**Finding a wanted effective electron mass among crystals of space group P-42m**

This search asks which of 17 crystals of space group P-42m has an effective electron mass of 0.47 mₑ to within 0.02 mₑ. Candidates are calculated one by one with PBEsol, using VASP. The band gap of each candidate is known from previous calculations and is given in the table.

| candidate | band gap (eV) |
|---|---|
| Li8SO3 | 2.49 |
| Al2GaInSb4 | 0.30 |
| ZnGa6SiN8 | 1.69 |
| Cd4TeSe2S | 0.43 |
| AlGaB2N4 | 3.24 |
| YAl2GaN4 | 1.82 |
| ZnIn2S4 | 1.46 |
| Y2ScAlN4 | 0.85 |
| YAlGa2N4 | 1.47 |
| In2CdSe4 | 0.87 |
| ScAl2GaN4 | 2.96 |
| Sc3In5N8 | 1.16 |
| Al2GaInP4 | 1.46 |
| Na2CaYCuS4 | 1.52 |
| SrLiAlIn2P4 | 0.65 |
| ScGaB2N4 | 2.23 |
| AlGaIn2P4 | 1.19 |

Earlier work on crystals of space group P-42m shows that their effective electron masses mostly grow with their band gaps, so the band gap of a candidate is a fair guide to its effective electron mass.

Our first choice is ZnGa6SiN8, with a result of 0.19 mₑ. The result is below the target. Next is Li8SO3, with a larger band gap of 2.49 eV, which gives 0.46 mₑ. This crystal meets the target of 0.47 mₑ, so the search stops after two runs.